## On the share of Te replaced by Se required for a given mean nearest-neighbour distance of PbTe (rock salt)

At what share of Te replaced by Se does the mean nearest-neighbour distance of PbTe (rock salt) reach 3.099 Å, to within 0.009 Å? This question is addressed here by calculations with PET-MAD-S 1.6 in UPET. The set of settings at which calculations were possible is limited to 0, 25, 50, 75 and 100 %.

The first calculation, at 50 %, gives 3.190 Å. The result exceeds the target, but one run alone does not show which way to move. A second run at 25 % gives 3.235 Å.

As the last step led away from the target, the next setting, 75 %, is chosen on the other side. It gives 3.144 Å. A linear estimate from the last two runs places the target near 100 %. The closest setting that can be used is 100 %, and there the value is 3.093 Å. The result is therefore within the tolerance, and the search concludes.